## Finding the pressure at which TaNbC2 (P4/mmm) reaches a given density

The question was which pressure gave TaNbC2 (P4/mmm) a density of 11.176 g/cm³, within 0.020 g/cm³. It was answered with calculations using r2SCAN in VASP. Calculations could be carried out only at 0, 2.5, 5 and 10 GPa.

At 0 GPa, the first run gave 11.045 g/cm³. The current value was too low, and pressure raises the density. Accordingly, 2.5 GPa was chosen as the next setting. Its run gave 11.129 g/cm³.

Following a straight line through the last two points, the target was expected at about 3.9 GPa. The next run, at 5 GPa, gave 11.211 g/cm³. No available setting met the tolerance. Settings 2.5 GPa and 5 GPa were neighbours whose results bracketed the target of 11.176 g/cm³, yet both fell outside the tolerance. The closest result, 11.211 g/cm³, came from 5 GPa. Linear interpolation between them placed the target at about 3.9 GPa.

The complete set of runs, in the order they were submitted, is given in the table that follows.

| pressure (GPa) | density (g/cm³) |
|---|---|
| 0 | 11.045 |
| 2.5 | 11.129 |
| 5 | 11.211 |